Screening of crystals of four elements by formation energy

This search looked among 11 crystals of four elements for one with a formation energy of −0.8454 eV/atom, within 0.0500 eV/atom, calculating one candidate after another with PBE in SIESTA.

Earlier calculations had already given the volume per atom of every candidate. These values are listed below.

| candidate | structure | volume per atom (Å³) |
|---|---|---|
| ZrTaNb5N7 | Cm | 11.1 |
| Co2NiPdPt2 | C2/m | 13.4 |
| Zn3Cd2SeS4 | Cm | 23.4 |
| K2TaNbO6 | R3m | 13.2 |
| InCu2AuSn2 | I4mm | 20.3 |
| AlGa2InP4 | C2 | 22.5 |
| Cd2FeAgO4 | P2/m | 13.0 |
| In4Sb2AsP | Pm | 32.3 |
| MgZnCu2O4 | P3m1 | 12.1 |
| HfTiMoN3 | P3m1 | 10.6 |
| Pd4Ir2SiGe2 | Pm | 15.4 |

Earlier results for crystals of four elements showed that those with a larger volume per atom mostly had a higher formation energy. This guided the choice of candidates.

1. AlGa2InP4 came first and gave a formation energy of −0.4155 eV/atom.
2. The value was above the target. A smaller volume per atom was needed, and InCu2AuSn2, at 20.3 Å³, gave 0.0401 eV/atom.
3. With InCu2AuSn2, the result moved away from the target despite its volume per atom. The rule of thumb did not hold here, and the search went on. Being too high, the result pointed to a smaller volume per atom. Cd2FeAgO4 (13.0 Å³) was calculated next and gave −0.8516 eV/atom.

This crystal met the target within the tolerance, so the search ended here.